Our aim was to tune the strain along [001] under uniaxial stress until the volume per atom of Al3PN2 (Cmc2_1) came within 0.020 Å³ of 12.905 Å³. All runs were done in VASP with PBE. Our choice was restricted to the settings we could actually run, which were -4.5, -3, -1.5 and 0 %.

The first run, at 0 %, gives 13.236 Å³. Since stretching a crystal usually gives it more volume and our value was too high, it made sense to try −1.5 % next. That run gave 13.123 Å³. A linear estimate based on the last two runs gives about −4.4 %. We ran −4.5 %, as close to that as possible, and obtained 12.916 Å³. This is close enough to 12.905 Å³, and we are done after three runs.